Share of Cu replaced by Ag as a control parameter for the formation energy of Co3Cu3Sn2 (Pmm2)

At which share of Cu replaced by Ag does Co3Cu3Sn2 (Pmm2) reach a formation energy of 0.036 eV/atom, within 0.009 eV/atom? We determine this by PBEsol calculations with GPAW 26.7.0. In this protocol, the allowed settings are fixed to 0, 33.3, 66.7 and 100 %. Intermediate settings cannot be run.

The first run, at 33.3 %, gives 0.101 eV/atom. That is too high. With one run we cannot tell which way to go, so a second run is made at 66.7 %. It gives 0.182 eV/atom.

A straight line through the two latest points gives about 6 %. We run the nearest available setting, 0 %, and get 0.039 eV/atom. The result is within the tolerance, which completes the search. In total we made three runs.